# Finding the pressure that gives SiGe (P3m1) the mean nearest-neighbour distance we want

We run the unnamed code with B3LYP on SiGe (P3m1) and change the pressure until the mean nearest-neighbour distance lands on 2.3841 Å, within 0.0030 Å. The settings we can actually compute are 0, 1.5, 3, 4.5 and 6 GPa, and that is the full list.

We start at 0 GPa and get 2.4286 Å.

Right now we are too high. Here the physics helps: pressure usually brings the atoms closer together. That points us to 3 GPa, which gives 2.3992 Å.

We take a linear estimate through the last two runs: about 4.5 GPa. The nearest available setting, 4.5 GPa, gives 2.3861 Å.

This one lands close enough to 2.3841 Å, inside the tolerance, and the search ends.

Let's put every run in one table, in the order we made them.

```
pressure (GPa)	mean nearest-neighbour distance (Å)
0	2.4286
3	2.3992
4.5	2.3861
```